The question here is which of 10 crystals that contain tantalum has a bulk modulus of 264 GPa, to within 8 GPa. I calculated the bulk modulus of the candidates one after another with PET-OMat-S, using UPET. The volume per atom of every candidate is known from earlier calculations and is given in the following table.

\begin{tabular}{lr}
\hline
candidate & volume per atom (Å³) \\
\hline
Ti3Ta3Al2C4 (P-3m1) & 13.15 \\
TaCoNiRu (Pmmm) & 13.11 \\
Hf2TaNbC4 (C2/m) & 11.86 \\
TaSbO5 (Cmcm) & 18.78 \\
Ta3Nb5N8 (P3m1) & 11.05 \\
TaMnAlNi (F-43m) & 13.39 \\
Ta2NbC3 (C2/c) & 11.30 \\
Ta2Al3Ru3 (Pmmm) & 15.17 \\
TaAl2Co (P4/mmm) & 14.48 \\
TaAl10Cu (R-3) & 16.12 \\
\hline
\end{tabular}

The choice of candidates was guided by earlier results for crystals that contain tantalum, in which a larger volume per atom was mostly accompanied by a lower bulk modulus.

I started the search with Ta3Nb5N8, whose bulk modulus came out as 327 GPa.

That is too high. Moving to a larger volume per atom, I calculated TaCoNiRu, whose volume per atom is 13.11 Å³, and found 229 GPa.

A linear estimate from the last two results places the target near a volume per atom of 12.37 Å³. The nearest remaining candidate is Hf2TaNbC4, with 11.86 Å³, which gave 263 GPa.

This agrees with 264 GPa within the tolerance, so no further candidates needed to be examined.